So we have 12 crystals of three elements to pick from. Target minimum direct gap: 0.9 eV, tolerance 0.2 eV. Calculations are G0W0@PBEsol in VASP, one crystal at a time. One thing to know: the crystal structures came from an earlier relaxation with r2SCAN. First, the mean atomic mass. We already have it for all of them:

| candidate | structure | mean atomic mass (u) |
|---|---|---|
| ScAlO3 | R-3c | 24.0 |
| BaTiO3 | cubic perovskite | 46.6 |
| RbNbO3 | Amm2 | 45.3 |
| Cs2SiF6 | Fm-3m | 45.3 |
| ZrTi3O8 | P-4m2 | 30.2 |
| HgPt3O6 | Cmmm | 88.2 |
| AlInAs2 | P-4m2 | 72.9 |
| CsNbO3 | Amm2 | 54.8 |
| RbO3F | R3m | 30.5 |
| MgPbS2 | P3m1 | 73.9 |
| LaNbO4 | I4_1/a | 49.3 |
| K2SeBr6 | Fm-3m | 70.7 |

We look at earlier results for crystals of three elements. Those with a higher mean atomic mass mostly show a smaller minimum direct gap. So we choose with that in mind.

Start with RbNbO3. It comes out at 4.8 eV. Too high. So next we want a higher mean atomic mass. That's MgPbS2, at 73.9 u. It gives 2.4 eV. The value is too high, so we move to a higher mean atomic mass. We take HgPt3O6 (88.2 u) and get 0.9 eV. This crystal fits. The search ends here.